## Finding the pressure at which AlIn2AsP2 (P3m1) has the desired density

The aim is to find the pressure at which the density of AlIn2AsP2 (P3m1) comes to 4.734 g/cm³, within 0.020 g/cm³. Calculations with r2SCAN in VASP 6.6.1 are used for this. Only the settings 0, 1.5, 3 and 6 GPa are available for runs.

The search begins at 3 GPa, with a result of 4.579 g/cm³. It is known that pressure raises the density. With the current value too low, this points to 6 GPa as the next setting, which gives 4.735 g/cm³. This is within the tolerance, and the search ends here.